ZrHfGe2O8 (P2): strain normal to the plane against biaxial strain in the (100) plane

ZrHfGe2O8 (P2): which biaxial strain in the (100) plane gives a strain normal to the plane of 1.17 %, to within 0.10 %? Calculations with PBEsol in ABINIT should answer this. We are restricted to -1, -0.5, +0.5 and +1 %. Any other setting cannot be run.

The first calculation, at +0.5 %, comes out at -0.59 %. As the value is too low and a crystal that is stretched in a plane usually gets thinner across it, the search moves to -0.5 %. This gives 0.59 %. The last two runs, joined by a straight line, meet the target at roughly -0.99 %. Using -1 %, the nearest available, gives 1.18 %. Inside the tolerance, so search finished. Total: three runs.